This page tracks a search for the share of Si replaced by Ga that brings the lattice parameter b of HfTiSi4 (Amm2) to 3.6345 Å within 0.0010 Å, with each run done in SevenNet at the SevenNet-l3i5 level. The calculations can only be carried out at 0, 5, 12.5 and 25 %, so the answer has to come from among these settings.

The search begins at 0 %, where the value is 3.6290 Å. The first run used the setting at the very end of the range, and its result came out too low. That leaves only the settings on one side of it, so the next run used 5 %, which gave 3.6324 Å. The change was in the right direction but not large enough, so the next run at 25 % goes further and gives 3.6510 Å. The target falls between the values at 5 % and 25 %. A run at 12.5 %, in between, yields 3.6372 Å. We have to stop here without a match. The settings 5 % and 12.5 % sit next to each other, and their results bracket the target of 3.6345 Å, but both miss it by more than the tolerance allows. The better one is 5 %, at 3.6324 Å, and a straight line between them crosses the target near 8.3 %.

Below, each run mentioned in the text appears once, in the same order as it was made.

| share replaced (%) | b (Å) |
|---|---|
| 0 | 3.6290 |
| 5 | 3.6324 |
| 25 | 3.6510 |
| 12.5 | 3.6372 |